Target: a formation energy of -0.6958 eV/atom, within 0.0200 eV/atom. Candidates: 13 crystals that contain platinum. Method: rev-vdW-DF2 in Quantum ESPRESSO 7.5, one calculation per candidate. The table below gives the known mean atomic mass of each candidate.

| candidate | structure | mean atomic mass (u) |
|---|---|---|
| TaPtSe4 | P2/m | 115.3 |
| TiPtSe2S2 | P-3m1 | 77.5 |
| PtMoTe4 | C2/m | 133.6 |
| PtWS4 | C2/m | 84.5 |
| TaPtS4 | P2/m | 84.0 |
| NbPtS4 | P2/m | 69.4 |
| PtMoSe4 | C2/m | 101.2 |
| PdPtSe2S2 | Pc | 87.3 |
| ZrPt2SnS8 | P2 | 71.4 |
| TaPtTe4 | P2/m | 147.7 |
| PtSbTe3 | R-3m | 139.9 |
| PtWS4 | P-3m1 | 84.5 |
| TiPt2Te3Se3 | P3m1 | 117.5 |

For crystals that contain platinum, earlier data suggest the mean atomic mass and the formation energy mostly rise together: a higher mean atomic mass usually means a higher formation energy. This steers the search. Candidate one is ZrPt2SnS8, and it gives -0.7617 eV/atom. Below target. Next is TaPtS4, chosen for its higher mean atomic mass (84.0 u), and it gives -0.7059 eV/atom. This is the crystal we were looking for, found after two runs.